Which of the 13 crystals that contain silicon reaches an effective hole mass of 0.645 mₑ, within 0.060 mₑ? To answer this, SCAN calculations in VASP 6.6.1 are run for one candidate at a time. Structures used here come from an earlier relaxation with PBE. From earlier calculations, the minimum direct gaps of the candidates are as follows.

| candidate | structure | minimum direct gap (eV) |
|---|---|---|
| Si2Ge3Sn | I-4m2 | 0.354 |
| Zr2HfSi3C6 | P31m | 1.181 |
| ZrSi2GeO8 | P2/m | 1.930 |
| SiCO4 | I-4 | 7.782 |
| ZnSiN2 | P3m1 | 0.940 |
| HfTi2Si3C6 | P31m | 1.391 |
| Si4GeC5 | R3m | 3.086 |
| Si2GeSnO8 | Cmmm | 2.788 |
| Si3Ge7 | R3m | 0.598 |
| Hf2Si3C5 | R3m | 1.066 |
| HfSiN2O | Cm | 3.453 |
| Si4SnC5 | R3m | 2.377 |
| Si7SnC8 | Pm | 1.889 |

Earlier results for crystals that contain silicon show that those with a larger minimum direct gap mostly have a larger effective hole mass, and this guides the choice.

For ZrSi2GeO8, the first candidate, the effective hole mass comes out as 1.588 mₑ. The value lies above the target, so the search turns to a smaller minimum direct gap and takes Si2Ge3Sn, at 0.354 eV. This gives 0.070 mₑ. From a linear estimate through the last two results, the target lies near a minimum direct gap of 0.951 eV. The closest remaining candidate is ZnSiN2, at 0.940 eV, which gives 0.670 mₑ. Thus the crystal being looked for is found after three runs.